We search 9 films that contain magnesium for one with an electron affinity of 2.71 eV, within 0.07 eV, and calculate the electron affinity with LDA in CP2K for one candidate at a time. A relaxation with PBEsol provides the crystal structures for these calculations. Earlier calculations provide the band gap of each candidate, listed below.

```
candidate        crystal structure                    film  band gap (eV)
La2MgTiO6(010)              P2_1/c                   8.4 Å            3.0
Mg4AlSb(11-20)                R-3m                   4.7 Å            0.4
MgZn2O3(110)                     –  9 Å, Mg at the surface            0.7
Mg4ZnO5(010)                  Immm                   4.2 Å            2.6
MgCd2AsP(11-20)               P3m1                   4.2 Å            0.9
MgCdSeS(11-20)                 R3m                   4.2 Å            2.6
MgGeN2(11-20)                  R3m                   9.6 Å            0.7
CaMgO4(001)                 P2_1/c                   5.2 Å            3.1
MgPbO3(11-20)                  R3c                   5.4 Å            0.6
```

Among films that contain magnesium, a larger band gap mostly goes with a smaller electron affinity, according to earlier results. The search uses this to pick candidates.

The first candidate is Mg4AlSb(11-20), and its electron affinity comes out at 3.55 eV. The result is too high, so we move to a crystal with a larger band gap: MgZn2O3(110), with 0.7 eV. It gives 3.79 eV. This time the rule of thumb fails: MgZn2O3(110) moves the result away from the target. We keep in mind that band gap is not all that counts and go on. We are above the target and move to a larger band gap: MgCd2AsP(11-20), at 0.9 eV, yields 4.18 eV. MgCd2AsP(11-20) does not follow the rule of thumb: its result moves away from the target. Other factors besides band gap play a part, and we keep searching. We are above the target and move to a larger band gap: Mg4ZnO5(010), at 2.6 eV, yields 2.72 eV. The result identifies this crystal as the one sought, which completes the search.